A crystal with a static permittivity of 5, to within 1, is to be found among 12 crystals that contain fluorine. Each candidate is calculated in turn with PBEsol in VASP 6.6.1. The band gap of each candidate, known from earlier calculations, is listed in the following table.

| candidate | structure | band gap (eV) |
|---|---|---|
| BiOF | R-3m | 2.92 |
| Cs2TiF6 | P-3m1 | 4.99 |
| Cs2SiF6 | Fm-3m | 7.23 |
| SnF2 | P2_12_12_1 | 3.16 |
| SrIF | P4/nmm | 4.31 |
| Sr3CdF8 | Pm-3m | 4.83 |
| LiHF2 | R-3m | 8.12 |
| K4HF3 | Pm-3m | 4.08 |
| SrClF | P4/nmm | 5.73 |
| AlInF6 | R-3 | 5.20 |
| KSrCO3F | P-6m2 | 4.16 |
| Ba3CdF8 | Pm-3m | 4.60 |

In the earlier results for crystals that contain fluorine, the static permittivity was mostly lower for crystals whose band gap is larger. This trend guided the order in which candidates were examined.

KSrCO3F is calculated first. A static permittivity of 13 is obtained.

The last value lies above the target. Moving to a larger band gap, SrClF (5.73 eV) is calculated, and 9 is obtained.

A straight line through the last two results puts the target at a band gap of about 7.30 eV. Of the remaining candidates, Cs2SiF6 comes closest with 7.23 eV, and it gives 5.

The target 5 is thereby met, so this crystal was taken as the one looked for.